We look for the uniaxial strain along x at which ZnO (wurtzite) has a volume per atom of 11.68 Å³, within 0.02 Å³, using LDA in the unnamed code. Keep in mind that runs can be done only at 0, +0.6, +1.2, +1.8, +2.4 and +3 %.

At +2.4 %, the first result is 11.60 Å³. Because stretching a crystal usually gives it more volume, a value that is too low calls for +3 % next. This run gives 11.67 Å³. The result lies within the tolerance, and the search is done after two runs.